Among 13 crystals that contain chlorine, which one reaches a Young's modulus of 29.7 GPa, within 2.0 GPa? Calculations with PBE in VASP go through them one at a time.

Here is the volume per atom for each candidate, taken from earlier calculations.

\begin{tabular}{lrr}
\hline
candidate & structure & volume per atom (Å³) \\
\hline
AlCl3 & R-3c & 21.129 \\
Cs2ClF & R-3m & 35.655 \\
Tl2WCl6 & Fm-3m & 28.205 \\
Na4ClF3 & Pm-3m & 16.081 \\
CsCdI2Cl & Pmmm & 39.200 \\
LiCuCl2 & P3m1 & 20.406 \\
LaH2Cl & P6/mmm & 21.021 \\
CsGeI2Cl & Pmmm & 39.189 \\
AgCl & rock salt & 22.018 \\
Cs2Li2Br3Cl & P4mm & 33.515 \\
CuCl & zinc blende & 19.969 \\
Na3ICl2 & P-3m1 & 26.685 \\
CoCl2 & I-42d & 27.819 \\
\hline
\end{tabular}

Previous results for crystals that contain chlorine point to a simple pattern. Where the volume per atom is larger, the Young's modulus is mostly lower, and the search follows that.

Candidate one is CsCdI2Cl, and it gives 21.9 GPa. Too low, so the next pick has a smaller volume per atom. That is Cs2ClF, at 35.655 Å³, and it comes out at 18.2 GPa. The value for Cs2ClF drifted away from the target despite its volume per atom. So volume per atom is not all that matters, and the search carries on. Since the value falls short, we turn to Tl2WCl6, with a smaller volume per atom of 28.205 Å³. The result is 14.4 GPa. Against the rule of thumb, Tl2WCl6 took the result further from the target. Clearly volume per atom is not the whole story, and we continue. Since the value falls short, we turn to AlCl3, with a smaller volume per atom of 21.129 Å³. The result is 72.7 GPa. A straight line through the last two results puts the target at a volume per atom of about 26.348 Å³. Of the crystals left, Na3ICl2 comes nearest, at 26.685 Å³, and gives 29.5 GPa. That matches 29.7 GPa closely enough, so this crystal is the one.